Let me now determine at which share of Si replaced by Ge the density of Al8Si3C3 (Cm) equals 2.662 g/cm³ to within 0.060 g/cm³. I calculate it with PBE, running VASP. Keep in mind that the only settings I am able to compute are 0, 33.3, 66.7 and 100 %.

My first calculation is at 100 %. It gives 3.402 g/cm³. My first run used a setting at one end of the range, and the value came out too high. That leaves settings on one side only, so I try 66.7 % next, which gives 3.108 g/cm³.

That moved in the right direction, though not far enough. The next run is at 33.3 %, further on, and gives 2.811 g/cm³. Right direction, too small a step. Moving on to 0 %, I find 2.502 g/cm³. No available setting works here. The target of 2.662 g/cm³ falls between the results of the neighbours 0 % and 33.3 %, and neither is within the tolerance. The closest is 33.3 % at 2.811 g/cm³. Interpolating linearly, I would expect the target at roughly 17 %.